Searching crystals of space group P2_1/c for a target minimum direct gap

Target: a minimum direct gap of 0.75 eV ± 0.10 eV, among 9 crystals of space group P2_1/c. Each minimum direct gap is calculated individually with LDA in GPAW. Structures come from an earlier relaxation with PBE+D3(BJ). The candidates and their known mean atomic masses are listed here.

| candidate | mean atomic mass (u) |
|---|---|
| NaBH4O4 | 10.18 |
| HfSe2 | 112.14 |
| AuTeI | 150.49 |
| LiAuI4 | 118.58 |
| P2Se3 | 59.77 |
| SiS2 | 30.74 |
| AsPS3 | 40.42 |
| As2O3 | 39.57 |
| ZrS2 | 51.78 |

Among crystals of space group P2_1/c, a higher mean atomic mass has mostly gone with a smaller minimum direct gap in earlier results. The search uses this to pick candidates. We start with LiAuI4. Its minimum direct gap comes out as 0.47 eV. Below the target, so the search turns to a lower mean atomic mass. HfSe2, at 112.14 u, yields 0.72 eV. The search therefore ends here, with this crystal as the one sought.